It was to be found which of 10 films with (010) faces that contain oxygen reaches an electron affinity of 2.3 eV, within 0.1 eV. For this, the candidates were calculated one at a time with LDA, using SIESTA. Before these calculations, the structures were relaxed with PBEsol. The table below gives the band gap for each candidate, as obtained in earlier calculations.

```
candidate       crystal structure    film  band gap (eV)
Cd2SnO4(010)                 Pbam   5.0 Å          0.879
HfO2(010)                  P2_1/c   7.7 Å          2.254
Ta2O5(010)                   Pmmn  13.0 Å          0.744
Y2Hf2O7(010)                 C2/m   9.4 Å          3.583
YTaO4(010)                   P2/c  10.8 Å          4.007
NbAlO4(010)                  Pnc2   6.9 Å          2.720
HfZn2SnO6(010)             P2_1/c   5.4 Å          1.694
SiGeN2O(010)                   Cc   8.5 Å          2.345
MgZn3O4(010)                   Cm   8.1 Å          1.867
Ge2N2O(010)                Cmc2_1   8.7 Å          1.664
```

Earlier results for films with (010) faces that contain oxygen show that those with a larger band gap mostly have a smaller electron affinity, and this was used to guide the choice of candidates.

For MgZn3O4(010), the first candidate, the electron affinity came out as 4.3 eV. Too high a result was obtained, and the next candidate, Y2Hf2O7(010), was picked for its larger band gap of 3.583 eV. Its result is 2.3 eV. This crystal is therefore the one that was looked for, and the search was ended there.